# The elastic constant C44 we want: a search through crystals of space group P-6m2 that contain nitrogen

The question is which of 12 crystals of space group P-6m2 that contain nitrogen has an elastic constant C44 of 62.5 GPa, within 4.0 GPa. I calculate the elastic constant C44 with SevenNet-l3i5 in SevenNet 0.13.0, one candidate at a time. The mean nearest-neighbour distance of each candidate is known from earlier calculations and appears in the table below.

| candidate | mean nearest-neighbour distance (Å) |
|---|---|
| Ta2MoN3 | 2.196 |
| Sc2ZnGeN4 | 2.030 |
| Nb2WCN2 | 2.185 |
| Zr2Ta3NbN6 | 2.217 |
| Sc2CuSiN4 | 1.933 |
| TaNb2CN2 | 2.250 |
| HfNbN2 | 2.245 |
| Ti2Ta3NbN6 | 2.184 |
| HfVN2 | 2.150 |
| Ta2Nb3N5 | 2.240 |
| Hf2Ta3NbN6 | 2.223 |
| HfTiN2 | 2.184 |

Earlier results for crystals of space group P-6m2 that contain nitrogen show that those with a larger mean nearest-neighbour distance mostly have a higher elastic constant C44, and I use that to guide the choice.

HfNbN2 goes first, at 116.4 GPa.

Since the result lies above the target, I pick HfVN2, whose mean nearest-neighbour distance is smaller at 2.150 Å. It gives 102.2 GPa.

Too high, so I move to a smaller mean nearest-neighbour distance. Sc2ZnGeN4 has 2.030 Å and comes out at 60.7 GPa.

This lies within the tolerance, so the search ends with this crystal after three runs.